## Selecting from crystals that contain calcium by formation energy

We have 10 crystals that contain calcium and want one with a formation energy of −0.827 eV/atom, give or take 0.080 eV/atom. The formation energy is calculated with PBEsol, using VASP, for one crystal at a time. Before starting, it helps to look at what is already known. The volume per atom of each candidate has been calculated before and is given below.

| candidate | volume per atom (Å³) |
|---|---|
| CaCO3 (P321) | 12.3 |
| CaTi2SnO6 (P4mm) | 12.3 |
| SrCaMg4Sb4 (P2/m) | 28.8 |
| CaAlPbBiO6 (F-43m) | 12.4 |
| Ca2AlPd2 (Fdd2) | 21.4 |
| Ca2ScVO6 (I4/m) | 11.3 |
| CaSn2PbO6 (P4/mmm) | 13.3 |
| Ca3LaIn4 (I-4m2) | 28.0 |
| CaMg5W2O12 (P-1) | 10.9 |
| CaLiP (P-62m) | 18.9 |

The search is guided by a trend seen in earlier results for crystals that contain calcium, where a larger volume per atom mostly goes with a higher formation energy.

We begin with CaMg5W2O12, which gives −2.607 eV/atom. Since we are below the target, we move to a larger volume per atom. The candidate is Ca3LaIn4 (28.0 Å³), and it gives −0.522 eV/atom. To bring the result down, we pick a crystal with a smaller volume per atom, namely Ca2AlPd2 at 21.4 Å³. The calculation gives −0.730 eV/atom. Drawing a straight line through the two latest results, we expect the target at a volume per atom of about 18.3 Å³. We take CaLiP, at 18.9 Å³, and obtain −1.060 eV/atom. After four runs, the search ends without a match. The results so far, together with the rule that guided the search, place the wanted crystal at a volume per atom between 18.9 Å³ and 21.4 Å³, but none of the untried candidates falls in that range. The closest result was that of Ca2AlPd2, at −0.730 eV/atom.